We look for the pressure at which H3C8N2O2 (P2_1) has a minimum direct gap of 1.312 eV. A difference of 0.005 eV is allowed. The runs use rVV10 in the unnamed code. Only a fixed set of settings can be used. These are 0, 1.5, 3 and 6 GPa.

The first setting is 0 GPa. It gives 1.354 eV. The first run already sat at an end of the range and came out too high. So the search can only move in one direction. We try 3 GPa next. It gives 1.282 eV. A straight line through the last two runs reaches the target at about 1.8 GPa. The nearest available setting is 1.5 GPa. It gives 1.315 eV. The value matches 1.312 eV within the tolerance, and no further run is needed.

The following table collects the runs described above. The first run made is at the top.

```
pressure (GPa)  minimum direct gap (eV)
0                                 1.354
3                                 1.282
1.5                               1.315
```